Crystals that contain silicon: identification of a crystal with a specified bulk modulus

Calculations with PET-OMat-S in UPET 0.3.1 were performed for one candidate at a time, to identify which of 14 crystals that contain silicon has a bulk modulus of 103.6 GPa within 7.0 GPa.

For each candidate, the volume per atom is available from earlier calculations and is given in the following table.

<table>
<tr><th>candidate</th><th>structure</th><th>volume per atom (Å³)</th></tr>
<tr><td>Ni2PtIrSi2Ge2</td><td>Pm</td><td>14.315</td></tr>
<tr><td>SiSn</td><td>P6_3mc</td><td>27.977</td></tr>
<tr><td>NbMoSiC</td><td>P3m1</td><td>13.267</td></tr>
<tr><td>Zr2Si3GeN8</td><td>R-3m</td><td>10.566</td></tr>
<tr><td>Hf2CoNi2PtSi4</td><td>Cm</td><td>14.106</td></tr>
<tr><td>HfW3Si3Ge</td><td>Pm</td><td>15.344</td></tr>
<tr><td>Si2GeC</td><td>P-4m2</td><td>15.352</td></tr>
<tr><td>TiTaRu2Si4</td><td>P2/m</td><td>14.614</td></tr>
<tr><td>Si4Sn</td><td>C2/m</td><td>22.989</td></tr>
<tr><td>Si3Sn3P8</td><td>P-6</td><td>25.565</td></tr>
<tr><td>ZrNiSiGe</td><td>Pmn2_1</td><td>15.570</td></tr>
<tr><td>CoPdRuSi6</td><td>Imm2</td><td>14.496</td></tr>
<tr><td>HfSiC2</td><td>R3m</td><td>13.342</td></tr>
<tr><td>TiWSiC</td><td>Pmm2</td><td>13.332</td></tr>
</table>

Within crystals that contain silicon, earlier results link a larger volume per atom to a lower bulk modulus in most cases. The candidates were chosen on this basis.

1. The search starts with TiTaRu2Si4, which gives 174.3 GPa.
2. To lower the result, a candidate with a larger volume per atom was selected: Si4Sn, with 22.989 Å³. It gives 72.5 GPa.
3. Since the value falls short of the target, ZrNiSiGe was taken next because of its smaller volume per atom of 15.570 Å³. The result is 101.2 GPa.

This crystal is the one sought, and the search ends after three runs.